**Finding a target volume per atom among crystals of space group Pmm2**

The task is to find, among 13 crystals of space group Pmm2, a crystal with a volume per atom of 25.56 Å³, give or take 0.30 Å³. Calculations with rev-vdW-DF2, carried out in VASP 6.6.1, are made for one candidate after another.

Below, the candidates are listed together with their mean atomic mass, which is already known.

```
candidate  mean atomic mass (u)
VWMo2O8                      46
InB3As2N2                    41
TaSn2SbO6                    64
TaW3S8                       82
VCrCl2O2                     34
TiNiBr2O2                    50
NbFeSn2O6                    48
Cr2SeBr2O                    60
TiPbSO2                      64
Al4B4AsN7                    20
MgSn3O4                      56
AlB3Sb2N2                    41
W3MoTe8                     139
```

In earlier results for crystals of space group Pmm2, a higher mean atomic mass has mostly been accompanied by a larger volume per atom. We use this trend to decide which of the candidates to examine.

For the first candidate, TaSn2SbO6, the volume per atom is found to be 15.93 Å³.

The result falls short of the target. We therefore choose W3MoTe8, with its higher mean atomic mass of 139 u, and the calculation gives 25.44 Å³.

This crystal is therefore the one the search was looking for.